On the biaxial strain in the (0001) plane required for a given density of Ga3InSb4 (P3m1)

The aim is to find the biaxial strain in the (0001) plane at which the density of Ga3InSb4 (P3m1) equals 5.83 g/cm³, within a tolerance of 0.03 g/cm³. The calculations use PBEsol+D3(BJ) in GPAW. The set of settings at which calculations were possible is limited to -3, -1.5, 0, +1.5 and +3 %.

At −3 %, the initial run yields 6.08 g/cm³. The value obtained so far is too high. Since stretching a crystal usually lowers its density, the next run uses −1.5 %, which gives 5.95 g/cm³. Drawing a straight line through the two most recent results suggests about −0.1 %. The run is therefore made at 0 %, the nearest available setting, and yields 5.82 g/cm³. This lies within the tolerance around the target of 5.83 g/cm³, and the search ends after three runs.